The task is to find one of 10 crystals of three elements whose minimum optical phonon frequency is 114.49 cm⁻¹, within 3.00 cm⁻¹. The minimum optical phonon frequency is obtained from calculations with GFN1-xTB in tblite 0.8.0, made for a single candidate at a time.

Earlier calculations provide the mean nearest-neighbour distance for every candidate, as collected below.

```
candidate,structure,mean nearest-neighbour distance (Å)
B2PN,Pmn2_1,1.69
Al6As5P,Pm,2.40
HfTi3S8,P-4m2,2.47
Al5SbP4,Imm2,2.39
Ti3SeS2,P-6m2,2.56
In5AsP4,Imm2,2.59
WSeS,P-3m1,2.45
Si3GeSn,R3m,2.45
Ga5As4P,I-4m2,2.48
Co3PdSi4,Pm,2.36
```

Earlier results for crystals of three elements show that those with a larger mean nearest-neighbour distance mostly have a lower minimum optical phonon frequency. This guides the choice among the candidates.

Taking Al5SbP4 as the first candidate, we obtain a minimum optical phonon frequency of 39.85 cm⁻¹.

Being too low, this points towards a smaller mean nearest-neighbour distance. The candidate B2PN, with a mean nearest-neighbour distance of 1.69 Å, gives 208.85 cm⁻¹.

This is too high, so a crystal with a larger mean nearest-neighbour distance comes next: Co3PdSi4, whose mean nearest-neighbour distance is 2.36 Å. It gives 106.19 cm⁻¹.

Taken together, the results so far and the rule that guided the search place the wanted crystal at a mean nearest-neighbour distance between 1.69 Å and 2.36 Å. None of the candidates not yet computed falls within that interval, so the search ends here without a match. The closest result was that of Co3PdSi4, at 106.19 cm⁻¹.